Target: a minimum direct gap of 1.04 eV, within 0.10 eV. Candidates: 10 crystals that contain germanium. Each is calculated in turn with optB88-vdW in VASP. Each crystal structure was first relaxed with LDA. The present values were calculated afterwards.

The table lists the known mean atomic mass of each candidate.

\begin{tabular}{lrr}
\hline
candidate & structure & mean atomic mass (u) \\
\hline
YNbSiGeO8 & I-4m2 & 34.2 \\
Mg8SiGe2Sn & I4/mmm & 40.5 \\
LuNbSiGeO8 & I-4m2 & 41.4 \\
GeSn2N4 & P2\_1/m & 52.3 \\
NbAlSiGeO8 & I-4m2 & 29.0 \\
LaNbSiGeO8 & I-4m2 & 38.4 \\
Si2GeN4 & P2\_1/m & 26.4 \\
Si11Ge & R3 & 31.8 \\
Hf2GeN4 & P2\_1/m & 69.4 \\
ScNbSiGeO8 & I-4m2 & 30.5 \\
\hline
\end{tabular}

The choice of candidates relies on earlier results for crystals that contain germanium. There, the minimum direct gap mostly falls as the mean atomic mass rises. Those with a higher mean atomic mass mostly have a smaller minimum direct gap. NbAlSiGeO8 is calculated first. It gives 3.89 eV. The value lies above the target. So the next candidate should have a higher mean atomic mass. GeSn2N4 is chosen, at 52.3 u. Its result is 0.77 eV. The result falls short. The search moves to a lower mean atomic mass. The candidate is Mg8SiGe2Sn, at 40.5 u. The result is 0.15 eV. With Mg8SiGe2Sn, the value moved the wrong way. So the mean atomic mass alone does not decide the outcome. Since the value is too low, Si11Ge follows. Its mean atomic mass of 31.8 u is lower. The calculation gives 1.06 eV. Si11Ge meets the target with 1.06 eV. The search took four runs.